# Which of the crystals of space group I-42d that contain selenium comes closest to the wanted bulk modulus

Which of 10 crystals of space group I-42d that contain selenium has a bulk modulus of 17.8 GPa, within 1.0 GPa? The bulk modulus is calculated with MACE-MPA-0 in MACE, one candidate at a time.

Earlier calculations provide the following volume per atom for the candidates.

```
candidate  volume per atom (Å³)
LiGaSe2                    24.2
NaGaSe2                    27.2
ZnCdSe2                    26.8
Ga2GeSe                    24.7
SiSe2                      27.5
Ga2SiSe                    23.6
GaAgSe2                    25.8
MgCdSe2                    28.6
GeSe2                      28.8
B2SeC                      10.2
```

The choice is guided by earlier results for crystals of space group I-42d that contain selenium. In these, a larger volume per atom mostly accompanies a lower bulk modulus.

The first candidate is GaAgSe2. Its bulk modulus comes out as 46.2 GPa. To bring the value down, a candidate with a larger volume per atom is taken: MgCdSe2, at 28.6 Å³. The result is 42.1 GPa. A value above the target calls for a larger volume per atom. The choice is GeSe2, whose volume per atom is 28.8 Å³, and its result is 18.2 GPa. This is the crystal sought. The search ends after three runs.